Finding the pressure that gives Cr2Al (I4/mmm) a chosen mean nearest-neighbour distance

Our task is to find the pressure for which the mean nearest-neighbour distance of Cr2Al (I4/mmm) comes to 2.402 Å, allowing a deviation of 0.001 Å. The calculations are done with HSEsol in the unnamed code. The available settings are 0, 2, 4 and 6 GPa. Any answer therefore has to be one of these values.

A first run at 0 GPa returns 2.409 Å. The result so far is too high. Since pressure usually brings the atoms closer together, the next setting should lie on the side that corrects this, so we ran 4 GPa, which gave 2.396 Å. The last two runs define a straight line, and it meets the target at about 2.2 GPa. Since 2 GPa is the nearest setting we can use, we run there and find 2.402 Å. This result meets the target within the tolerance, so we stopped the search at this point.